This search varies the share of Si replaced by Pb for Si3Ge4Sn (Amm2). The target mean nearest-neighbour distance is 2.59 Å, within 0.01 Å. Each run is a calculation with PBE in GPAW. Only the settings 0, 33.3, 66.7 and 100 % can be computed.

The search starts at 33.3 %. The result is 2.50 Å.

This is too low. The direction is not yet known, so a second run is made at 100 %. It gives 2.74 Å.

From the last two runs, a straight line puts the target at about 58 %. At 66.7 %, the closest setting, the run gives 2.59 Å.

This is within the tolerance. The search ends.